Search among 14 films that contain silicon for an ionisation energy of 4.91 eV, tolerance 0.10 eV. Method: HSE06@PBE in GPAW, one candidate per run. The input structures had already been relaxed using PBE. Earlier calculations give the band gap of each candidate:

```
candidate       crystal structure                    film  band gap (eV)
Si3Pb2C5(100)                  C2                   3.7 Å            1.0
Si5S8O2(110)                    –  10 Å, O at the surface            4.4
Si5PbC6(10-10)               P31m                   4.8 Å            0.8
SiGe2Sn(110)                I-42d         8.3 Å, H-capped            1.6
HfSiO4(001)                I4_1/a                  10.5 Å            6.5
SiGe(11-20)                   R3m         9.9 Å, H-capped            1.6
Si2Sn(010)                   Imm2        12.4 Å, H-capped            1.2
ZnSiP2(110)                 I-42d                  17.2 Å            1.6
Si2Ge(001)                   C2/c        16.2 Å, H-capped            1.2
MgSiSb2(010)               Pna2_1                   4.5 Å            1.4
Si3Ge(11-20)                  R3m         3.9 Å, H-capped            2.8
Si5Ge(11-20)                 P3m1         3.9 Å, H-capped            2.8
SiC(110)              zinc blende         6.2 Å, H-capped            3.4
GeSiC2(110)                 I-42d         9.5 Å, H-capped            3.1
```

Earlier results for films that contain silicon show that a larger band gap mostly goes with a higher ionisation energy. This guides the choice.

We start with Si5Ge(11-20). Result: 5.52 eV.

Too high. Next is a crystal with a smaller band gap: SiGe2Sn(110), at 1.6 eV. It gives 4.89 eV.

This is the crystal in question, and the search is done.